For AlGaPN (P3m1), I searched for the pressure that gives a minimum optical phonon frequency of 64.18 cm⁻¹ within 0.80 cm⁻¹, using calculations with PBEsol in VASP. Only 0, 1.5, 3 and 6 GPa could be used as settings in my runs.

The first calculation was at 0 GPa, and the result was 69.71 cm⁻¹. I began with the extreme setting, but the value it gave was too high. All remaining settings lay on one side of it. With 3 GPa I obtained 62.34 cm⁻¹. Between 0 GPa and 3 GPa the result passes the target, so I ran 1.5 GPa next. This gave 66.14 cm⁻¹. I found no setting that works. The neighbouring settings 1.5 GPa and 3 GPa give results on either side of 64.18 cm⁻¹, yet both are outside the tolerance. Of the two, 3 GPa comes closest with 62.34 cm⁻¹, and a linear estimate puts the target at about 2.3 GPa.